Which biaxial strain in the plane normal to [001] brings the pressure of MoSe2 (2H-MoS2 type) to 9 GPa, within 1 GPa? r2SCAN+rVV10 calculations in the unnamed code are made at several settings to find out. The available settings are limited to -4.79, -3.43, -0.56, +1.12, +2.08 and +4.55 %.

The search starts at −0.56 %, which gives 1 GPa. So far the value was too low. The next setting, −4.79 %, lies on the side indicated by the fact that stretching a crystal lowers the pressure in it. Its result was 9 GPa. This meets the target of 9 GPa within the tolerance, and the search stops after two runs.